This search looks for the biaxial strain in the (111) plane at which the in-plane stress of Si (diamond) hits −5.26 GPa to within 0.50 GPa, using r2SCAN as implemented in VASP 6.6.1. Only -2, -1, +1 and +2 % are available as settings for a run.

At +2 % the result is 4.34 GPa. Our last value was too high, and since more stretching needs more tensile stress, we know where to look next. The run at +1 % gives 2.25 GPa. Fitting a straight line to the last two runs gives an estimate of about −2.6 %. We take −2 %, as close as we can get, and obtain −4.97 GPa. This is within the tolerance, and the search is complete after three runs.